At which share of In replaced by Ga does the lattice parameter a of AlIn2As3 (Pm) come to 7.12 Å, within 0.02 Å? We settle this by calculations with r2SCAN in VASP 6.6.1. Calculations are available only at the following settings: 0, 25, 50, 75 and 100 %.

The first run, at 100 %, gives 6.94 Å. The opening run was placed at the edge of the range of settings. Its result fell short of the target, which leaves only the settings on one side to explore. Moving to 75 % gives 7.04 Å. A linear estimate from the last two points puts the target near 55 %, so we run at 50 %, the closest setting, and obtain 7.13 Å. That is close enough to the target of 7.12 Å, and the search stops.